The Fermi velocity of crystals of space group P3m1 that contain nitrogen and the search for a prescribed value

It is asked which of 8 crystals of space group P3m1 that contain nitrogen has a Fermi velocity of 2.4 ×10⁵ m/s, within 0.1 ×10⁵ m/s. The Fermi velocity is calculated with LDA (VWN) in FLEUR for one candidate at a time. Prior to these calculations, the structures had been relaxed with PBEsol. The table below lists the known mean atomic mass of each candidate.

\begin{tabular}{lr}
\hline
candidate & mean atomic mass (u) \\
\hline
TiTaCN & 63.71 \\
TaNbCN & 74.97 \\
TaNbN2 & 75.47 \\
TiMoN2 & 42.96 \\
TiNbCN & 41.70 \\
ZrWN & 96.36 \\
TiVCN & 31.21 \\
HfTiCN & 63.09 \\
\hline
\end{tabular}

Earlier results for crystals of space group P3m1 that contain nitrogen show that those with a higher mean atomic mass mostly have a higher Fermi velocity. This is used to guide the choice of candidates.

As the first candidate, TiVCN is taken. Its Fermi velocity comes out as 2.0 ×10⁵ m/s. A crystal with a higher mean atomic mass is needed because the last value is too low. The choice falls on TiNbCN (mean atomic mass 41.70 u), which gives 2.5 ×10⁵ m/s. The target of 2.4 ×10⁵ m/s is met within the tolerance, and the search among the crystals ends here.